The question is at which pressure the width of the top valence band of CaSe (rock salt) reaches 1.89 eV, within 0.02 eV. This can be answered with calculations using PBE in the unnamed plane-wave code. The set of settings is fixed at -2, -1, 0, 0.3, 0.7, 1.5, 3, 5 and 7.5 GPa, and runs outside that set are not possible.

The first run, at -2 GPa, gives 1.53 eV.

At an end of the range, the first value was too low. There is nothing further out to try, so the search steps inward to 0.7 GPa, where the value is 1.65 eV.

The linear estimate from the last two runs is about 6.10 GPa. The nearest setting I can use is 5 GPa, and it gives 1.82 eV.

Fitting a straight line to the last two runs gives roughly 6.77 GPa. Taking the nearest available setting, 7.5 GPa, the result is 1.90 eV.

That falls within the tolerance around the target, which ends the search.